The mean nearest-neighbour distance of crystals that contain germanium: locating a crystal with a wanted value

The task is to find which of 9 crystals that contain germanium has a mean nearest-neighbour distance of 2.5794 Å, within 0.0300 Å. For this, the mean nearest-neighbour distance of one candidate after another is calculated with PBEsol, using VASP. Each candidate has a known mean atomic mass, and these values are listed in the following table.

| candidate | structure | mean atomic mass (u) |
|---|---|---|
| TiGe3O8 | Cmmm | 33 |
| NiPdIr2Ge4 | Pm | 105 |
| GeSn2 | I-4m2 | 103 |
| TiNiW2Ge8 | Pm | 88 |
| BaPtGe | P-6m2 | 135 |
| MnGe2 | I4/mcm | 67 |
| MnRh2Ge | Heusler | 83 |
| HfSiGe | C2/c | 93 |
| NbSi6Ge2C5 | R3m | 33 |

Earlier results for crystals that contain germanium show that those with a higher mean atomic mass mostly have a larger mean nearest-neighbour distance. This is used to guide the choice of the next candidate. To begin with, the mean nearest-neighbour distance of NbSi6Ge2C5 is calculated. It is 2.0442 Å. This result is too low, so a crystal with a higher mean atomic mass is chosen next: HfSiGe, whose mean atomic mass is 93 u. It gives 2.6595 Å. From the last two results, a straight line suggests a mean atomic mass of about 85 u. The candidate closest to this is MnRh2Ge, with 83 u, and a value of 2.5960 Å is found. The target, 2.5794 Å, is met within the tolerance, so the search ends with this crystal after three runs.